Among 11 crystals that contain gold, which one reaches a mean nearest-neighbour distance of 2.712 Å within 0.020 Å? The mean nearest-neighbour distance is calculated for a single candidate at a time, using PBE+D3(BJ) in CP2K.

The mean atomic mass needs no new calculation. The values for all candidates are these:

```
candidate             mean atomic mass (u)
CuAuICl (Pmm2)                       105.7
CuAgAu2Sn2 (Immm)                    133.8
InAuSb2 (P3m1)                       138.8
In2Au (antifluorite)                 142.2
AlAuBr2Cl2 (Cm)                       75.8
InAu (CsCl type)                     155.9
KAuF4 (I4/mcm)                        52.0
InAgAu2 (P-6m2)                      154.2
AuTe2I (Pmma)                        144.8
AgAu2Sn (F-43m)                      155.1
AgAuICl (Pmm2)                       116.8
```

To choose the next candidate, we rely on a trend seen in earlier results for crystals that contain gold: a higher mean atomic mass mostly comes with a larger mean nearest-neighbour distance.

CuAuICl goes first, with a mean nearest-neighbour distance of 2.667 Å. The value is too low. AgAuICl has a higher mean atomic mass, namely 116.8 u, so it comes next, giving 2.717 Å. With this result inside the tolerance, the search has found its crystal after two runs.